Here 15 crystals that contain yttrium are screened for a formation energy of -3.53 eV/atom, with a tolerance of 0.10 eV/atom, by calculating one candidate after the other with PBEsol in ABINIT. The table below lists the mean nearest-neighbour distance for each candidate, taken from earlier calculations.

| candidate | structure | mean nearest-neighbour distance (Å) |
|---|---|---|
| YScInN3 | I4mm | 2.253 |
| Y6Al2O | Fm-3m | 2.559 |
| Y2HfTiO7 | Cm | 1.937 |
| YAl5N6 | P4/mmm | 1.977 |
| YGa5N6 | P-3m1 | 2.156 |
| Li2LuYF8 | I-4 | 1.945 |
| Y3BiS2O4 | Amm2 | 2.387 |
| YScGaN3 | Imm2 | 2.190 |
| Y2Al3N5 | Immm | 2.127 |
| YAlN2 | P3m1 | 1.978 |
| Y6O | P-31m | 2.410 |
| YScGaN3 | P3m1 | 2.238 |
| YTaO4 | I4_1/a | 1.950 |
| Y2AlGaO6 | R3 | 1.965 |
| YScAl2N4 | R3m | 2.162 |

Since earlier results for crystals that contain yttrium show that a larger mean nearest-neighbour distance mostly comes with a higher formation energy, that relation is used to decide which candidate to try.

First up is YScGaN3 (P3m1), with a result of -1.32 eV/atom. That is too high, so the next candidate should have a mean nearest-neighbour distance that is smaller: Y2HfTiO7, with 1.937 Å. It gives -3.48 eV/atom. This crystal fits the requirement, so no further candidates need to be checked.